# Finding the biaxial strain in the (11-20) plane at which Al2Ga2SbAs3 (R3m) attains a chosen volume per atom

At what biaxial strain in the (11-20) plane does Al2Ga2SbAs3 (R3m) reach a volume per atom of 24.59 Å³, within 0.10 Å³? I addressed this with a series of PBEsol calculations in VASP 6.6.1. Calculations can be carried out only at the following settings: 0, +1.5, +3 and +4.5 %.

The first run, at 0 %, gave 24.29 Å³.

It is known that stretching a crystal usually gives it more volume. As my value so far was too low, I moved to +1.5 %, where the calculation gave 24.81 Å³. For the adjacent settings 0 % and +1.5 %, the results enclose 24.59 Å³ but remain outside the tolerance. I found the closest agreement for +1.5 %, with 24.81 Å³. Linear interpolation between 0 % and +1.5 % suggests that the target corresponds to about +0.9 %.